## Density of FeNi3 (Cu3Au type) as a function of biaxial strain in the (001) plane

The biaxial strain in the (001) plane is varied until the density of FeNi3 (Cu3Au type) equals 9.215 g/cm³ to within 0.010 g/cm³. Each run is a calculation with EAM in LAMMPS 22 Jul 2025. Calculations are available only at the following settings: 0, +1, +2 and +3 %.

At +2 %, the starting point, the calculation returns 9.146 g/cm³. The present value is too low. As stretching a crystal usually lowers its density, the appropriate next setting is 0 %. The calculation at this setting gives 9.287 g/cm³.

A linear estimate based on the last two results places the target near +1.0 %. The run is made at the closest available setting, +1 %, and yields 9.213 g/cm³. This result is within the tolerance, and the search ends after three runs.